We want the share of Al replaced by Cu at which the lattice parameter a of TiAl (P4/mmm) comes to 2.6847 Å, give or take 0.0060 Å, and we are finding it with PBEsol in Quantum ESPRESSO 7.5. For now, the set of settings we can run is limited to 0, 25, 50, 75 and 100 %.

Starting from 25 %, we get 2.7642 Å.

That is too high, and one run doesn't tell us which way to go, so we tried 0 % next. It gives 2.7932 Å.

A linear estimate from the last two runs points to about 94 %. The nearest available setting is 100 %, and it gives 2.6679 Å.

From the last two points, a straight line hits the target at roughly 87 %. The closest setting on offer is 75 %, with a result of 2.6970 Å.

This search finds no suitable setting. The results for 75 % and 100 %, which are neighbours, enclose 2.6847 Å without either falling inside the tolerance. 75 % gets closest, with 2.6970 Å, and a linear interpolation suggests about 86 % would be needed.